Our goal here is a mean nearest-neighbour distance of 2.319 Å for Si (diamond), within 0.001 Å. We vary the shear strain between [001] and [110] and calculate each setting with LDA in GPAW. We can only run calculations at 0, +1.5, +3 and +4.5 %, so those are the settings we have to work with.

We start at 0 % and get 2.341 Å. Starting at an end of the range, we get a value that is too high. That leaves one direction to search in. +1.5 % comes next and gives 2.334 Å. The linear estimate from the last two runs puts the target at about +4.7 %. So we go to +4.5 %, the nearest setting we have, which gives 2.319 Å. We now hit 2.319 Å within the tolerance, which finishes the search after three runs.

Let's put every run in one table, in the order we made them.

```
strain (%)  mean nearest-neighbour distance (Å)
0                                         2.341
1.5                                       2.334
4.5                                       2.319
```